### Identification of a crystal with a prescribed minimum direct gap among films with (110) faces

A minimum direct gap of 1.139 eV, within 0.090 eV, is sought among 14 films with (110) faces. For this purpose, the candidates are calculated individually with CP2K at the LDA level.

Earlier calculations provide the mean nearest-neighbour distance of every candidate, as summarised in the table below.

```
candidate,crystal structure,film,mean nearest-neighbour distance (Å)
BAs(110),zinc blende,15.3 Å,2.03
Na2Se(110),antifluorite,9.7 Å,2.83
InAgSe2(110),I-42d,4.3 Å,2.52
SnSe(110),rock salt,8.4 Å,2.74
AlN(110),zinc blende,4.7 Å,1.80
MgO(110),zinc blende,8.0 Å,1.92
CdSe(110),zinc blende,10.8 Å,2.58
GaSb(110),zinc blende,4.3 Å,2.58
BP(110),zinc blende,16.0 Å,1.92
Ga2Cu2Te3S(110),–,"8 Å, S at the surface",2.40
PbSnS2(110),P4/mmm,5.9 Å,2.56
TiSnS4(110),–,"8 Å, S at the surface",2.36
MgZnO2(110),P4/mmm,8.6 Å,2.10
ZrO2(110),I4_1/amd,7.1 Å,1.98
```

Candidates were chosen with reference to earlier results for films with (110) faces, which show that a larger mean nearest-neighbour distance mostly goes with a smaller minimum direct gap.

1. The calculation for MgO(110), chosen as the first candidate, gives 2.769 eV.
2. Since the value is too high, the search moves to a larger mean nearest-neighbour distance. For CdSe(110), with 2.58 Å, 1.167 eV is obtained.

As this value lies within the tolerance of the target, the search among the crystals was concluded with this candidate.